Among 9 sheets that contain bismuth, we looked for an electron affinity of 5.22 eV, within 0.03 eV. The electron affinity was computed with LDA in VASP 6.6.1 for one candidate at a time. Earlier calculations provide the mean nearest-neighbour distance for all candidates. The table lists them.

| candidate | form | mean nearest-neighbour distance (Å) |
|---|---|---|
| Bi2Te3 | parallel, Te over Te | 3.0688 |
| SnBi2Te4 | single layer | 3.0612 |
| Bi2Se3 | 2 layers | 2.8791 |
| Bi3SbTe6 | single layer | 3.0264 |
| Bi3SbSe6 | single layer | 2.8306 |
| SnBiSbTe4 | single layer | 3.0402 |
| Bi2Te2S | 3 layers | 2.9845 |
| GeBi2Te4 | 2 layers | 2.9995 |
| BiSb3Se6 | single layer | 2.7927 |

The choice of candidates followed a trend from earlier results for sheets that contain bismuth. In these, the electron affinity mostly falls as the mean nearest-neighbour distance rises.

We began with Bi2Te3, which gives 4.62 eV. The result falls short of the target. Bi2Se3, with its smaller mean nearest-neighbour distance of 2.8791 Å, gives 5.39 eV. The value is too high. The next candidate, Bi2Te2S, has a larger mean nearest-neighbour distance of 2.9845 Å and gives 4.89 eV. The search ends here with no result. The mean nearest-neighbour distance sought lies between 2.8791 Å and 2.9845 Å, as follows from the computed values and the search rule. None of the uncomputed candidates falls in this window. The closest result remains that of Bi2Se3, at 5.39 eV, against a target of 5.22 eV.